## Matching a required work function within a set of films with (100) faces that contain silicon

A work function of 4.65 eV, with a tolerance of 0.05 eV, is to be found among 11 films with (100) faces that contain silicon. Each candidate is calculated separately with PBE in VASP 6.6.1.

Earlier calculations provide mean nearest-neighbour distance for all candidates, as summarised below.

```
candidate        crystal structure                    film  mean nearest-neighbour distance (Å)
Co2IrRuSi4(100)                  –  9 Å, Ir at the surface                                2.315
Co3Ni2Si10(100)               C2/m                  11.0 Å                                2.298
NiPdSiGe(100)               Pmn2_1                   5.2 Å                                2.336
La2Co2SiSn(100)                  –  8 Å, Sn at the surface                                2.514
Ni2SiGe(100)                  P2_1                  14.0 Å                                2.360
LaPd2Si2(100)               I4/mmm                   8.6 Å                                2.577
NiPtSi2(100)                Pmn2_1                   5.3 Å                                2.307
HfMoSi(100)                   Pnma                  10.4 Å                                2.570
Si2Ge3Pb(100)                I-4m2                   6.2 Å                                2.532
CeCu2SiGe(100)                I4mm                   4.1 Å                                2.504
SrAuSi3(100)                  I4mm                   6.7 Å                                2.654
```

For films with (100) faces that contain silicon, earlier results show that a larger mean nearest-neighbour distance mostly goes with a smaller work function. This was used to guide the choice. The search begins with SrAuSi3(100). Its work function comes out as 3.92 eV. The value is too low. A candidate with a smaller mean nearest-neighbour distance, CeCu2SiGe(100) at 2.504 Å, was calculated next and yields 3.87 eV. Against expectation from mean nearest-neighbour distance, the result for CeCu2SiGe(100) is further off. Thus mean nearest-neighbour distance is not all that counts, and the search proceeds. As the result is below the target, NiPdSiGe(100) was chosen next for its smaller mean nearest-neighbour distance (2.336 Å). This gives 4.47 eV. As the result is below the target, Co3Ni2Si10(100) was chosen next for its smaller mean nearest-neighbour distance (2.298 Å). This gives 4.89 eV. A straight line through the last two results puts the target at a mean nearest-neighbour distance of about 2.320 Å. Of the remaining candidates, Co2IrRuSi4(100) comes nearest (2.315 Å), and it gives 4.68 eV. This is therefore the crystal that was being looked for, with the target of 4.65 eV met within tolerance.